The task is to find, among 10 crystals of space group P-62m, a crystal whose elastic constant C13 is 132 GPa within 4 GPa. Each candidate is calculated in turn with PBEsol, using the unnamed code.

Earlier calculations have provided the mean nearest-neighbour distance for every candidate. These are collected in the following table.

\begin{tabular}{lr}
\hline
candidate & mean nearest-neighbour distance (Å) \\
\hline
Zr6ZnSb2 & 2.8363 \\
Fe6Ge2C & 2.2324 \\
YAgSn & 2.9109 \\
HfAgSn & 2.7935 \\
TaMoSi & 2.5455 \\
TaMo2N3 & 2.1797 \\
YCdPd & 2.8401 \\
Sc3Al3Ga2Ru & 2.6425 \\
TiMoGe & 2.5766 \\
CaLiP & 2.7355 \\
\hline
\end{tabular}

Previous results for crystals of space group P-62m suggest that a larger mean nearest-neighbour distance generally accompanies a lower elastic constant C13. The choice of candidate is guided by this. The first candidate is YAgSn, whose elastic constant C13 comes out at 65 GPa. Too low, so a smaller mean nearest-neighbour distance is wanted. We take Sc3Al3Ga2Ru (2.6425 Å), which yields 74 GPa. The result is below the target. The next candidate should have a smaller mean nearest-neighbour distance, and TaMoSi, at 2.5455 Å, gives 173 GPa. Drawing a straight line through the two most recent results, we expect the target near a mean nearest-neighbour distance of 2.5857 Å. The closest remaining candidate is TiMoGe, at 2.5766 Å, which yields 133 GPa. That matches the target of 132 GPa, so this crystal is the one sought.